I searched for the share of Ge replaced by Sn at which the lattice parameter a of GeI2 (R-3m) comes to 4.5345 Å, with a tolerance of 0.0100 Å, running rVV10 in VASP. Runs are only possible at 0, 25, 50, 75 and 100 %, so I'll stick to those.

I started at 25 % and got 4.3618 Å.
That is too low, and one run doesn't tell me which way to go, so I made a second run at 75 %. It gives 4.4825 Å.
A straight line through the last two runs reaches the target at about 97 %. The nearest setting I can use is 100 %, which gives 4.5376 Å.
Since this is within the tolerance, I ended the search here.